## Looking for a crystal with a chosen band gap among crystals of space group C2/m

The question here was which of the 11 crystals of space group C2/m reaches a band gap of 1.9 eV to within 0.2 eV. I used optB88-vdW in VASP 6.6.1 and calculated the candidates one after the other. The atomic positions and cell shapes come from a relaxation that I had done before with PBEsol. I started from the known mean atomic mass of the candidates, listed below.

```
candidate     mean atomic mass (u)
HfTiO4                          48
Al2O3                           20
SiSn3O8                         43
Cr5W2                           90
SiGe3O8                         31
TiMnSi2Pb2                      96
SiPb3O8                         65
Sc2Ge3Te3Se3                    84
Ge3Sb2Te3Se3                    98
HfSn3O8                         55
Lu2Si2O7                        47
```

For crystals of space group C2/m, earlier results suggest that the band gap is mostly smaller when the mean atomic mass is higher. I used this rule to pick candidates.

For Lu2Si2O7, the first candidate, I got a band gap of 4.8 eV. Since the result was above the target, I moved to a higher mean atomic mass and tried Cr5W2 (90 u), which gave 0.0 eV. From a linear estimate based on the last two results, the target should lie near a mean atomic mass of 73 u. The closest remaining candidate was SiPb3O8, at 65 u, which gave 0.0 eV. The value was too low. I therefore picked HfTiO4, with a lower mean atomic mass of 48 u, and got 3.3 eV. A straight line through the last two results puts the target at a mean atomic mass of about 55 u. Of the candidates left, HfSn3O8 (55 u) comes nearest, and it gave 2.0 eV. This crystal is the one I was looking for, so the search ended there.